**Which of the point defects in crystals that contain platinum reaches a given change in volume per atom**

The runs below search 13 point defects in crystals that contain platinum for one whose change in volume per atom is 3.5 %, allowing 0.2 % either way. Each run covers one candidate and uses rev-vdW-DF2 in VASP 6.6.1. The table below lists the distance to the site's neighbours of each candidate, taken from earlier calculations.

```
candidate    crystal structure                      defect  mean distance to neighbours (Å)
ZrPt2Te3Se3                 Cm                      25% In                           2.8844
TiPtSe2S2                P-3m1   V-doped, cell of 24 atoms                           2.4497
Pt2SnSe6                 P-3m1                    4.17% Sb                           2.8905
PtSe2                CdI2 type  Rh-doped, cell of 27 atoms                           2.4973
ZrPtTe2S2                   Pm  Br-doped, cell of 24 atoms                           2.7231
VPtS4                    P-3m1  Sb-doped, cell of 24 atoms                           2.5189
Pt3Se4S2                  P3m1  Cl-doped, cell of 36 atoms                           2.6123
PtSn2Se2S4               P-3m1  Br-doped, cell of 36 atoms                           2.8843
PtGeSb2Te5                P3m1  In-doped, cell of 36 atoms                           3.0882
PtSiSnC                    R3m                    12.5% As                           1.9627
Pt4Se5S3                  P3m1   P-doped, cell of 36 atoms                           2.4127
ZrPt2Se6                 P-3m1   P-doped, cell of 36 atoms                           2.4169
Pt2Se3S                     Pm                    12.5% Sb                           2.6972
```

Within point defects in crystals that contain platinum, previous results show a link between the two properties: a larger distance to the site's neighbours mostly means a larger change in volume per atom. The next candidate is chosen with this in mind. First, Sb-doped VPtS4 is calculated. Its change in volume per atom is 2.1 %. Too low, so the next choice is Pt2Se3S with 12.5% Sb, whose distance to the site's neighbours is larger (2.6972 Å). The result is 3.5 %. The search stops here, since this crystal is the one that was looked for.